The target is a bulk modulus of 55 GPa, with a tolerance of 5 GPa, and the candidates are 13 elemental crystals. Their bulk modulus is calculated individually with PBE+D3 in CP2K 2026.2. The volume per atom of each candidate is known from earlier calculations and is listed in the following table.

```
candidate     volume per atom (Å³)
Te (P3_121)                   33.4
Al (fcc)                      16.0
Se (P3_121)                   25.7
Cu (fcc)                      11.5
Te (P4/mmm)                   32.1
In (I4/mmm)                   26.7
Sn (I4/mmm)                   27.8
Se (Pm-3m)                    22.3
As (bcc)                      18.7
As (Pm-3m)                    20.2
As (C2/m)                     20.1
Ge (diamond)                  23.7
Au (fcc)                      17.2
```

For elemental crystals, previous calculations indicate that the bulk modulus is mostly lower where the volume per atom is larger. The candidates are selected on this basis. In is calculated first and gives 39 GPa. This is too low, so a crystal with a smaller volume per atom is taken next: Ge, with a volume per atom of 23.7 Å³. It gives 58 GPa. The crystal thus meets the target of 55 GPa, and no further candidate is examined.